Finding the biaxial strain in the (10-10) plane that gives BN (wurtzite) a chosen maximum zone-centre phonon frequency without LO shift

For BN (wurtzite) we are looking for the biaxial strain in the (10-10) plane that gives a maximum zone-centre phonon frequency without LO shift of 1104.01 cm⁻¹, with a tolerance of 1.00 cm⁻¹. The calculations use PBEsol in Quantum ESPRESSO 7.5. The list of possible settings is short: 0, +0.5, +1 and +1.5 %. Nothing outside that list can be run.

The first run is at 0 %, and it gives 1116.40 cm⁻¹. Since the first run sat at one end of the range and its value was already too high, there is only one direction left to go. So we move to +0.5 %, which gives 1109.69 cm⁻¹.

Putting a straight line through the last two results puts the target at roughly +0.92 %. The closest setting is +1 %, and there we get 1103.34 cm⁻¹. That is within the tolerance of the target, so the search ends here.